Calculations in UPET with PET-OMat-S+D3(BJ) give the maximum zone-centre phonon frequency without LO shift of one candidate at a time. The search covers 10 crystals of space group C2/m. The target is 314.4 cm⁻¹, within 30.0 cm⁻¹. Known beforehand is the mean atomic mass of each candidate:

```json
[
  {"candidate": "Mg2ZnCl6", "mean atomic mass (u)": 36.3},
  {"candidate": "ZrHfN2Cl2", "mean atomic mass (u)": 61.4},
  {"candidate": "VSn4S10", "mean atomic mass (u)": 56.4},
  {"candidate": "Y2Si2O7", "mean atomic mass (u)": 31.5},
  {"candidate": "HfSeS", "mean atomic mass (u)": 96.5},
  {"candidate": "ScAlInN3", "mean atomic mass (u)": 38.1},
  {"candidate": "Lu2Si2O7", "mean atomic mass (u)": 47.1},
  {"candidate": "GeSn2Se6", "mean atomic mass (u)": 87.1},
  {"candidate": "Bi4Se5S", "mean atomic mass (u)": 126.3},
  {"candidate": "ScInN2", "mean atomic mass (u)": 46.9}
]
```

The choice is guided by earlier results. In crystals of space group C2/m, a higher mean atomic mass mostly comes with a lower maximum zone-centre phonon frequency without LO shift.

We start with Mg2ZnCl6. The result is 344.8 cm⁻¹. Above target, so the search turns to a higher mean atomic mass. ScAlInN3 has 38.1 u and gives 659.0 cm⁻¹. The result for ScAlInN3 moved away from the target. The rule of thumb failed here. Mean atomic mass is not all that counts. The search goes on. We are above the target, so we look for a higher mean atomic mass. The choice falls on ZrHfN2Cl2, with 61.4 u, which gives 721.5 cm⁻¹. For ZrHfN2Cl2, the value went the wrong way. So mean atomic mass alone does not decide the result. We continue. As the value lies above the target, HfSeS is selected, having a higher mean atomic mass of 96.5 u. It gives 309.8 cm⁻¹. The search ends with HfSeS. Its value of 309.8 cm⁻¹ lies within the tolerance. Total: four runs.